Target: an ionisation energy of 4.829 eV, within 0.080 eV, among 14 films with (010) faces. Candidates are computed one by one using rev-vdW-DF2 in CP2K. Structures were relaxed beforehand with r2SCAN. Earlier calculations give the band gap of each candidate:

| candidate | crystal structure | film | band gap (eV) |
|---|---|---|---|
| Y2Si2O7(010) | P2_1/c | 5.4 Å | 3.6 |
| BaTiAg2S4(010) | I222 | 3.5 Å | 1.6 |
| Al4GaSb5(010) | Imm2 | 10.9 Å | 0.6 |
| RuPSe(010) | P2_1/c | 5.9 Å | 0.2 |
| GaAlN2(010) | Cm | 4.7 Å | 1.6 |
| AlGa3PN3(010) | Cm | 6.7 Å | 1.5 |
| Sc3In2N5(010) | Immm | 9.1 Å | 1.3 |
| Al2GaAsP2(010) | Imm2 | 3.9 Å | 2.1 |
| LiInSe2(010) | Pna2_1 | 4.2 Å | 2.2 |
| MgSiN2(010) | Pna2_1 | 9.7 Å | 2.9 |
| GaIn2AsP2(010) | Imm2 | 18.4 Å | 0.6 |
| ScAl5N6(010) | C2/m | 13.2 Å | 1.0 |
| Sr3As4(010) | Fdd2 | 8.9 Å | 0.7 |
| TaTlS3(010) | Pnma | 3.5 Å | 1.3 |

The choice is guided by earlier results for films with (010) faces: where the band gap is larger, the ionisation energy is mostly higher. The first candidate is BaTiAg2S4(010), with an ionisation energy of 5.876 eV. Since the value is too high, we pick Al4GaSb5(010) with its smaller band gap (0.6 eV) and obtain 4.861 eV. That matches 4.829 eV within tolerance, and this crystal is the one looked for, found after two runs.